There are 12 crystals that contain antimony to choose from. We want one whose transverse speed of sound is 2.7 km/s, to within 0.1 km/s. The transverse speed of sound is calculated for each candidate in turn, with tblite 0.8.0 at the GFN1-xTB level.

We list the mean atomic mass of each candidate, which is already known.

| candidate | mean atomic mass (u) |
|---|---|
| In6SbAsP4 (C222) | 84 |
| Al2Ga2SbAsP2 (C2) | 57 |
| Al2Ga2SbAs2P (P2) | 62 |
| In6SbAs3P2 (Cm) | 91 |
| B6SbAsP4 (C222) | 32 |
| Al6SbAs4P (Cm) | 51 |
| Al2Ga5SbAs6 (R3m) | 70 |
| Al2Ga2SbAs3 (Cm) | 67 |
| Ga4SbAs3 (Amm2) | 78 |
| Al3Ga3SbAs5 (P3m1) | 66 |
| B4SbAsP2 (Pmm2) | 38 |
| Ga6SbAs5 (Cm) | 76 |

We pick candidates using earlier results for crystals that contain antimony. In that group, a higher mean atomic mass mostly means a lower transverse speed of sound.

Candidate 1 is In6SbAs3P2. It gives 1.7 km/s.

The value falls short. Ga6SbAs5 has a lower mean atomic mass, namely 76 u. We calculate it and get 2.4 km/s.

From a linear estimate, the target sits at a mean atomic mass of about 70 u. Al2Ga5SbAs6 (70 u) is the closest candidate left. We get 2.1 km/s.

With Al2Ga5SbAs6, the value moved away from the target. This shows that the mean atomic mass is only a rough guide. Since the value is too low, we look for a lower mean atomic mass. Al2Ga2SbAs2P has 62 u. It gives 2.5 km/s.

A straight line through the last two results puts the target at a mean atomic mass of about 58 u. Of the remaining candidates, Al2Ga2SbAsP2 comes nearest (57 u). It gives 2.7 km/s.

This is the crystal the search was after. It took five runs to find it.